## Step by step: reaching a chosen minimum direct gap in SnSe2 (CdI2 type) by changing the biaxial strain in the (0001) plane

Here we search for the biaxial strain in the (0001) plane that gives SnSe2 (CdI2 type) a minimum direct gap of 0.34 eV, with a tolerance of 0.04 eV, by running PBE+D3(BJ) calculations in VASP 6.6.1. Runs are available at -1, 0, +1 and +2 % and at no other settings.

A first calculation at 0 % yields 0.81 eV. We are above the target, so we need a second point to see the trend. At +1 % we get 0.56 eV.

Drawing a straight line through the last two results, we expect the target near +1.9 %. We run at +2 %, the closest setting we can use, and get 0.32 eV. That is within the tolerance, and no further runs are needed.

For reference, here are all the runs from this section, in the order they were carried out.

```
strain (%)  minimum direct gap (eV)
0                              0.81
1                              0.56
2                              0.32
```